For Al2Ga4As3P3 (Cm), the strain along [010] under uniaxial stress giving a volume per atom of 22.483 Å³, within 0.020 Å³, was sought. The runs used PET-OMat-S in UPET 0.3.1. Runs were available for 0, +1, +2 and +3 %, and only for these.

The run at 0 % came first and yielded 22.247 Å³. +1 % was run next and gave 22.363 Å³. It lay on the side indicated by physics, since stretching a crystal usually gives it more volume and the value so far had been too low. From the last two runs, a linear estimate placed the target near +2.0 %. Since +2 % was the closest available setting, it was used, giving 22.478 Å³. The result lay within the tolerance of the target, so no further runs were made.